The task is to find which of 13 crystals of space group P3m1 has a volume per atom of 17.10 Å³, within 0.70 Å³. For this, the volume per atom of one candidate after another is calculated with rVV10, using VASP 6.6.1.

The mean atomic mass of each candidate is already known and is listed in the following table.

```
candidate   mean atomic mass (u)
GeBi3SbS7                  87.15
TaNbSi                    100.65
NbReTeSe3                 107.27
GeBi3SbTe7                142.88
MgPbSe2                    97.36
GeBi3SbSe7                114.51
InGe2SbTe5                113.32
ZnGe2SnO5                  45.48
Si3Ge2SnC2                 46.53
NbWTeSe3                  106.88
Mo4Te7Se                  113.00
Si4GeC3                    27.63
Ti3ReTeS7                  56.82
```

Among crystals of space group P3m1, a higher mean atomic mass has mostly been found together with a larger volume per atom in earlier results. The search is guided by this rule. The search is started with Ti3ReTeS7. Its volume per atom comes out as 19.98 Å³. The result lies above the target. For this reason ZnGe2SnO5 is taken next, as its mean atomic mass is lower (45.48 u). A value of 15.02 Å³ is obtained. From the last two results, a straight line suggests a mean atomic mass of about 50.24 u. The candidate closest to this is Si3Ge2SnC2, with 46.53 u, and a value of 16.72 Å³ is found. This result lies within the tolerance, and the search among the crystals is stopped here after three runs.